The goal is the strain along [0001] under uniaxial stress at which AlB5N6 (R3) has a volume per atom of 6.816 Å³, to within 0.007 Å³. Each run uses GFN1-xTB in tblite. Only -1, 0, +1 and +2 % are open to calculation.

The first setting tried is +2 %. It yields 6.859 Å³.
The value so far is too high. Since stretching a crystal usually gives it more volume, the next setting is 0 %. It gives 6.763 Å³.
By a linear estimate, the target lies at about +1.1 %. The closest available setting is +1 %, and it gives 6.811 Å³.
This is within the tolerance. The search ends.